Which of 12 crystals that contain selenium has a band gap of 0.879 eV, within 0.080 eV? The band gap is calculated with HSE03 in VASP 6.6.1, one candidate at a time. All structures come from an earlier relaxation with LDA. The table lists the known mean atomic mass of every candidate.

| candidate | structure | mean atomic mass (u) |
|---|---|---|
| ZrHf2TiSe8 | P-42m | 94.0 |
| PbSe | rock salt | 143.1 |
| GeSeS | P1 | 61.2 |
| SnPbTeSe | I-4m2 | 133.1 |
| Pb2TeSe | R-3m | 155.2 |
| MgZn4CdSe6 | P3m1 | 72.7 |
| Cd6Hg2Te6SeS | R3m | 122.0 |
| Sn2TeSe | P4/mmm | 111.0 |
| GeSe | rock salt | 75.8 |
| Mg4ZnCdSe6 | P3m1 | 62.4 |
| GeSeS | I2_12_12_1 | 61.2 |
| Mg3Zn2CdSe6 | P3m1 | 65.8 |

Earlier results for crystals that contain selenium show that those with a higher mean atomic mass mostly have a smaller band gap. This guides the choice among the candidates. Starting with GeSeS (P1), the result is 2.166 eV. Since the value lies above the target, ZrHf2TiSe8 is chosen next for its higher mean atomic mass of 94.0 u. It yields 0.807 eV. This crystal meets the target of 0.879 eV within the tolerance and is the one that was looked for.